The search looks among 8 crystals of space group P4/mmm for one with a volume per atom of 16.93 Å³, to within 0.20 Å³. Candidates are calculated one after the other with PET-OMat-S in UPET.

The mean atomic mass of each candidate is already known and is listed below:

```
candidate  mean atomic mass (u)
Li2IBr                     55.2
TiRuPb2O6                  65.9
Mn6FeNi7                   56.9
CaZrPt6                   162.7
Ca2MgNiO6                  25.9
Al2NiPt                    76.9
Zn2AuRe                   128.5
NbCrCN                     42.7
```

The choice is guided by a trend seen in earlier results for crystals of space group P4/mmm: those with a higher mean atomic mass mostly show a larger volume per atom.

The calculation for Ca2MgNiO6, the first candidate, gives 11.59 Å³. Since the value is too low, the search turns to a higher mean atomic mass, choosing Al2NiPt (76.9 u). It gives 13.37 Å³. That is too low, so a crystal with a higher mean atomic mass comes next: Zn2AuRe, whose mean atomic mass is 128.5 u. It gives 15.29 Å³. The value falls short of the target. Next is CaZrPt6, which has a higher mean atomic mass (162.7 u), and it gives 16.88 Å³. This crystal is the one that was looked for, so the search ends after four runs.